Among crystals that contain gallium, a crystal with the right volume per atom

The task is to pick out, among 10 crystals that contain gallium, one with a volume per atom of 33.64 Å³, within 0.80 Å³. Each candidate is calculated in turn with PBE in Quantum ESPRESSO. Each candidate comes with a known mean atomic mass, collected in the table below.

| candidate | mean atomic mass (u) |
|---|---|
| AlGaIn2Sb4 (R3m) | 101.67 |
| Ga2FeTe4 (P-42m) | 100.81 |
| LiGaO2 (Pna2_1) | 27.17 |
| Al2Ga4Sb3P3 (P-4m2) | 65.92 |
| Ga2InN3 (P6_3mc) | 49.38 |
| Ga3InAs3P (Pmm2) | 72.47 |
| AlGa2SbN4 (P-4m2) | 43.03 |
| Sc2GaInO6 (P-6m2) | 37.04 |
| Ga2AsP (Pmc2_1) | 61.34 |
| Al2Ga2BiAs3 (Pm) | 78.39 |

The choice is guided by a trend seen in earlier results for crystals that contain gallium: those with a higher mean atomic mass mostly have a larger volume per atom as well.

For Al2Ga4Sb3P3, the first crystal tried, the result is 25.10 Å³. Since the value is below the target, the search moves to a crystal with a higher mean atomic mass, namely Ga2FeTe4 (100.81 u), which gives 31.23 Å³. That is too low, so the next candidate should have a higher mean atomic mass: AlGaIn2Sb4, with 101.67 u. It gives 33.12 Å³. That is within the tolerance, so this crystal is the one the search was looking for, found after three runs.